For NdSiGe (Imma), the biaxial strain in the (001) plane required to bring the density to 6.36 g/cm³, within 0.01 g/cm³, was established by a series of PBE calculations with VASP 6.6.1. Only the settings -4.5, -3, -1.5 and 0 % could be sampled in the calculations.

At 0 %, a value of 6.23 g/cm³ was obtained.

The value obtained so far was too low. Since stretching a crystal usually lowers its density, the search moved to -3 %, which gave 6.36 g/cm³. This result agrees with the target within the tolerance, so that no further runs were required.